To find which of 10 crystals of space group C2/c reaches a minimum direct gap of 1.429 eV within 0.100 eV, the candidates are calculated one by one with PBE in VASP. Earlier calculations give the formation energy of each candidate, as listed below.

```
candidate  formation energy (eV/atom)
TaBiSe4                        −0.480
Zn3Sb2O8                       −1.265
Zn3As2O8                       −1.358
CsFeTe2                        −0.522
KFeTe2                         −0.474
Na4B2O5                        −2.097
Zn2As3I                        −0.247
Cs3GaP2                        −0.398
K2GeO3                         −1.605
Al2SiO5                        −2.851
```

Earlier results for crystals of space group C2/c show that those with a higher formation energy mostly have a smaller minimum direct gap. This guides the choice among the candidates. With Na4B2O5 as the first candidate, the result is 3.705 eV. Since the value is too high, a crystal with a higher formation energy is chosen next. This is CsFeTe2, with −0.522 eV/atom, and it gives 0.550 eV. The last two results, joined by a straight line, point to a formation energy of about −0.961 eV/atom. With −1.265 eV/atom, Zn3Sb2O8 comes closest of the remaining candidates. Its result is 1.388 eV. Here the tolerance is met, and this crystal is the one that was looked for.